**Screening crystals of two elements for a chosen minimum direct gap**

The task is to find which of 11 crystals of two elements has a minimum direct gap of 4.45 eV, within 0.20 eV. The minimum direct gap is calculated for one candidate at a time, with vdW-DF-C09 in SIESTA 5.4.2. A prior relaxation with PBE provided the structures for these calculations.

Each candidate appears below with its known mean atomic mass.

```
candidate    structure  mean atomic mass (u)
SiO2          I4_1/amd                  20.0
SiC           wurtzite                  20.0
Al2S3             P6_1                  30.0
SiC             P6_3mc                  20.0
In2O3             R-3c                  55.5
AlAs       zinc blende                  51.0
Al2O3             R-3c                  20.4
Sc2O3             R-3c                  27.6
SiO2            P3_221                  20.0
SiO2            C222_1                  20.0
Ga2O3             R-3c                  37.5
```

Within crystals of two elements, the minimum direct gap is mostly smaller where the mean atomic mass is higher. This rule from earlier results directs the search.

SiO2 (C222_1) is calculated first. It gives 5.94 eV. The value is above the target. The next candidate should have a higher mean atomic mass. Al2S3 has 30.0 u, and it gives 3.16 eV. A linear estimate from the last two results gives a mean atomic mass of about 25.4 u. The closest remaining candidate is Sc2O3, with 27.6 u. Its result is 4.20 eV. This result is too low. A crystal with a lower mean atomic mass is therefore next. This is Al2O3, with a mean atomic mass of 20.4 u. It gives 5.85 eV. The mean atomic mass of the wanted crystal is expected between 20.4 u and 27.6 u. This follows from the results so far and the rule used in the search. No untried candidate falls between these values. The search closes after four runs. The nearest result is that of Sc2O3, at 4.20 eV.